# Finding the number of layers that gives AlCl3 (C2/m) its wanted minimum direct gap

For AlCl3 (C2/m), we search for the number of layers that brings the minimum direct gap to 7.488 eV, within 0.020 eV. Each run uses PBE0@PBE in GPAW 26.7.0. PBE+D3(BJ) provides the relaxed crystal structures that these calculations start from. The available runs use 1, 2, 3 and 5 layers, and nothing lies in between.

The first run, at 1 layer, gives 7.803 eV. The search starts at the end of the available range, but the value there is too high. As a result, every remaining candidate lies on one side, and 2 layers comes next. It yields 7.629 eV. Still not far enough, so the search moves further to 5 layers, which gives 7.481 eV. This meets the target of 7.488 eV within the tolerance, after three runs in total.